### Choosing the pressure at which ZrTiPb2O6 (P4/mmm) attains a required mean nearest-neighbour distance

This section looks for the pressure at which the mean nearest-neighbour distance of ZrTiPb2O6 (P4/mmm) comes to 2.1637 Å (to within 0.0020 Å). The calculations use PET-OMat-S in UPET 0.3.1. Only the settings 0, 2.5, 5 and 7.5 GPa are available for calculation.

Starting at 0 GPa, we obtain 2.1753 Å.

The value so far is too high. Since pressure usually brings the atoms closer together, the next setting to try is 5 GPa, which gives 2.1542 Å.

The last two points, joined by a straight line, reach the target at about 2.7 GPa. The closest available setting, 2.5 GPa, gives 2.1643 Å.

That is close enough to the target to count, and the search ends here.